## CuI (zinc blende) and biaxial strain in the (111) plane: a step-by-step search for a wanted density

Here we search for the biaxial strain in the (111) plane that brings the density of CuI (zinc blende) to 5.28 g/cm³, to within 0.01 g/cm³. Each trial is a calculation with PBE in SIESTA. Only -2, -1, 0, +1 and +2 % are available as settings for the runs, and any answer must be chosen from among them.

We begin with a first run at 0 %, which gives 5.34 g/cm³. Since the result so far is too high and since stretching a crystal usually lowers its density, the sensible next step is +1 %. Running it gives 5.28 g/cm³. This is close enough to 5.28 g/cm³ to count as a match, so no further runs are needed. In total we made two runs.